Which of 10 films that contain germanium has an ionisation energy of 4.63 eV, within 0.04 eV? We calculate the ionisation energy with r2SCAN in the unnamed plane-wave code, one candidate at a time. PBE provides the relaxed crystal structures that these calculations start from. We know the band gap of each candidate from earlier calculations, and the table shows these values.

```
candidate            crystal structure                     film  band gap (eV)
Zn3GeO4(11-20)                     R3m                    8.5 Å           1.28
Cu2GeSe3(100)                     Imm2                    4.0 Å           0.76
GeSn(110)                  zinc blende         11.0 Å, H-capped           0.57
GeSn2Te2Se(11-20)                 P3m1                    8.7 Å           0.90
K6Au6Ge3Te4Se8(010)                  –  10 Å, Te at the surface           1.56
Ge2BiSbTe5(010)                     Cm                   12.3 Å           0.66
Ag4GeCS6(010)                       Cm                   11.8 Å           0.89
Sc2GeTe3Se(100)                   Imm2                    5.8 Å           1.01
Si3GeSn2C4(11-20)                 P3m1                    3.4 Å           1.05
Ge3Sn(11-20)                       R3m          6.4 Å, H-capped           1.17
```

Among films that contain germanium, a larger band gap mostly goes with a higher ionisation energy, as earlier results show. The search uses this to choose its candidates.

A first calculation for GeSn2Te2Se(11-20) yields 4.89 eV.

Too high, so we pick a crystal with a smaller band gap, namely Ge2BiSbTe5(010) at 0.66 eV. It yields 4.71 eV.

A smaller band gap should bring the value down, so we try GeSn(110) (0.57 eV) and find 4.62 eV.

This value meets the target of 4.63 eV, so the search has found its crystal.